# Finding the pressure that gives Zn3AlInO6 (R3m) a chosen volume per atom

The question here is at which pressure the volume per atom of Zn3AlInO6 (R3m) reaches 11.84 Å³, within 0.04 Å³. We answer it with PET-OMat-S calculations in UPET. The list of possible settings is short: 0, 2.5, 5, 7.5 and 10 GPa. Nothing outside that list can be run.

The first run is at 0 GPa, and it gives 12.39 Å³. The result is too high. It helps to recall that pressure lowers the volume per atom. Following that, we try 2.5 GPa, which gives 12.17 Å³. Closer, but not there yet. Going further, to 7.5 GPa, gives 11.77 Å³. With the target between the results at 2.5 GPa and 7.5 GPa, the natural next step is 5 GPa, which gives 11.96 Å³. The target lies between the results for 5 GPa and 7.5 GPa, which are neighbouring settings, but neither result is within the tolerance. The closest is 7.5 GPa, with 11.77 Å³. A straight line between the two results reaches 11.84 Å³ at about 6.6 GPa.